Calculations with PET-MAD-S 1.6 in UPET 0.3.1 are used to find the biaxial strain in the (001) plane at which Ca3PbF8 (Cmmm) has a volume per atom of 14.9 Å³, to within 0.1 Å³. No settings other than -3, -1.5, 0, +1.5 and +3 % were considered in the runs.

Starting at +1.5 %, a value of 14.7 Å³ is obtained.

The result is too low, and stretching a crystal usually gives it more volume. The next setting is therefore +3 %, for which 14.9 Å³ is obtained.

The target of 14.9 Å³ is met within the tolerance, and the search is stopped.